Choosing the biaxial strain in the (0001) plane that gives Nb4Se5S3 (P3m1) its target mean nearest-neighbour distance

Which biaxial strain in the (0001) plane gives Nb4Se5S3 (P3m1) a mean nearest-neighbour distance of 2.518 Å, within 0.002 Å? Runs with PBE+D3(BJ) in VASP settle this. The available settings are -3, -1.5, 0, +1.5 and +3 %. Runs cannot be performed anywhere else.

Run 1 at 0 %: 2.528 Å.

The value so far is too high. Since stretching a crystal usually moves its atoms apart, the next setting to try is −1.5 %, which gives 2.518 Å. This meets the target: at −1.5 % the value is 2.518 Å, against 2.518 Å, after two runs.